**InCuSe2 (I-42d): setting the formation energy through the choice of share of Se replaced by S**

The aim was a formation energy of -0.489 eV/atom for InCuSe2 (I-42d), to within 0.006 eV/atom, by adjusting the share of Se replaced by S. The calculations used PBEsol in the unnamed code. Runs are possible at 0, 25, 50, 75 and 100 % and at no other settings.

At 25 %, the calculation gives -0.433 eV/atom. Because the result is too high and the trend is not yet known, I ran a second calculation at 75 %. The result was -0.490 eV/atom.

This lies within the tolerance, so the search ends here. Exactly -0.489 eV/atom would be expected at about 74.1 %, by interpolation between the runs.